The aim is to identify, among 16 films that contain oxygen, one whose electron affinity equals 3.949 eV within 0.100 eV. Each candidate is calculated separately in CP2K 2026.2 using PBE.

Previous calculations give the following values of the band gap for the candidates.

```
candidate       crystal structure    film  band gap (eV)
ZrSiO4(001)                I4_1/a   5.3 Å           4.00
ZrGeO4(001)                I4_1/a  10.7 Å           3.56
ScAlO3(11-20)                 R3c   5.1 Å           3.77
Y2Si2O7(110)                 C2/m  16.1 Å           4.28
YTaO4(100)                  I-4m2   8.0 Å           3.67
BaCO3(11-20)                  R3m   8.1 Å           3.81
HfWO4(100)                   P2_1   9.9 Å           0.30
Cu2O(111)                   Pn-3m   7.5 Å           0.52
Sr2ZnWO6(010)              P2_1/c   5.6 Å           3.10
BaSb2O6(11-20)              P-31m  10.8 Å           2.04
MgZnO2(11-20)                P3m1   9.9 Å           2.06
TaNO(001)                    C2/m  12.9 Å           1.71
MgGeO3(001)                  C2/m  11.5 Å           1.25
InCu3O2(0001)                R-3m   6.5 Å           0.98
GeO2(001)                P4_2/mnm   7.3 Å           0.29
LaTi2TaO8(100)              I-4m2   3.5 Å           2.88
```

The search is guided by earlier results for films that contain oxygen: in these, a larger band gap is mostly accompanied by a smaller electron affinity.

For the first candidate, Sr2ZnWO6(010), the calculation yields 2.252 eV. This lies below the target. With its smaller band gap of 1.25 eV, MgGeO3(001) is calculated next and gives 5.128 eV. A linear estimate from the two most recent results places the target near a band gap of 2.01 eV. The closest remaining candidate is BaSb2O6(11-20) (2.04 eV), which yields 5.036 eV. Too high, so LaTi2TaO8(100) is tried next, with a larger band gap of 2.88 eV. Its result is 3.976 eV. This is close enough to the target of 3.949 eV, and the search concludes with this crystal after four runs.